Determination of the biaxial strain in the (010) plane at which Na2CdSnSe4 (C2/m) attains a prescribed density

The task is to find the biaxial strain in the (010) plane at which the density of Na2CdSnSe4 (C2/m) reaches 5.385 g/cm³, within 0.009 g/cm³. This is answered by calculations with LDA in CP2K. A run may be performed at each of the settings -2.25, -1.5, -0.75 and 0 %, but at no other setting.

The initial calculation at -1.5 % yields 5.448 g/cm³. It is known that stretching a crystal usually lowers its density. As the value so far is too high, the next setting lies on the side this indicates, and the run at 0 % gives 5.333 g/cm³. A straight line through the last two runs reaches the target at about -0.68 %. The nearest available setting is -0.75 %, which gives 5.389 g/cm³. This result is acceptable within the tolerance, which ends the search.